# Screening crystals of four elements for a target maximum zone-centre phonon frequency without LO shift

This section searches 14 crystals of four elements for one with a maximum zone-centre phonon frequency without LO shift of 439.76 cm⁻¹, within 20.00 cm⁻¹, calculating one candidate at a time with PBEsol in the unnamed plane-wave code. Listed below is the bulk modulus for each candidate, as found in earlier calculations.

| candidate | structure | bulk modulus (GPa) |
|---|---|---|
| ZrTi2Pb3O9 | Pm | 91.9 |
| ZnCd5Te4Se2 | P3m1 | 45.1 |
| Cd5TeSeS3 | R3m | 53.6 |
| Zr3Ti3SiGe2 | P-62m | 142.3 |
| Ba3ZrTi2O9 | P-3m1 | 173.3 |
| HfNbV2N4 | P4/mmm | 278.0 |
| AuPdSnSb | P3m1 | 105.3 |
| Ta2NbSi2Ge4 | C222 | 173.2 |
| Al2Ga4P3N3 | P3m1 | 116.5 |
| Ca6SiSnN2 | Fm-3m | 60.0 |
| Zn2CdHg2Te5 | Imm2 | 44.8 |
| ZnCdCu2O4 | P4/mmm | 175.4 |
| In2Cu2SeS3 | C2 | 72.5 |
| Sc3Al2GaN6 | C2/m | 218.6 |

In earlier results for crystals of four elements, those with a higher bulk modulus were mostly the ones with a higher maximum zone-centre phonon frequency without LO shift. This is used to pick the next candidate.

For ZnCdCu2O4, the first candidate, the result is 564.01 cm⁻¹. Since the result is too high, the next candidate has a lower bulk modulus. Zr3Ti3SiGe2, with 142.3 GPa, gives 436.71 cm⁻¹. The target of 439.76 cm⁻¹ is met within the tolerance by this crystal, and no further candidates are needed.